We want to find the biaxial strain in the (100) plane at which Cu2HgI4 (I-42m) has an in-plane stress of −0.3 GPa, give or take 0.1 GPa. The runs use PBEsol in VASP. Only the following settings are available for runs: -2.4, -1.2, +1.2 and +2.4 %.

The first run, at +2.4 %, gives 0.5 GPa. The current result is too high. It is known that more stretching needs more tensile stress, so the search continues with +1.2 %. This gives 0.3 GPa. A linear estimate from the last two runs suggests −2.4 %. The nearest setting on offer is −2.4 %, and it gives −0.6 GPa. Going by a straight line through the two latest results, the target should be at roughly −1.2 %. So we take −1.2 %, the nearest available, and obtain −0.3 GPa. This meets the target within the tolerance. The search took four runs in total.